This section seeks the biaxial strain in the (001) plane that brings the density of Th2BrN2Cl (P2_1/m) to 8.273 g/cm³, within 0.030 g/cm³. The calculations are done with MACE-MPA-0 in MACE 0.3.16. Within this work, runs are possible at -3, -1.5, 0, +1.5 and +3 % and at no other settings.

With 0 % as the first setting, the result is 8.131 g/cm³. It is known that stretching a crystal usually lowers its density. With the present value too low, the next run therefore uses -1.5 %, which yields 8.290 g/cm³. Here the tolerance is met, and the search stops after two runs in total.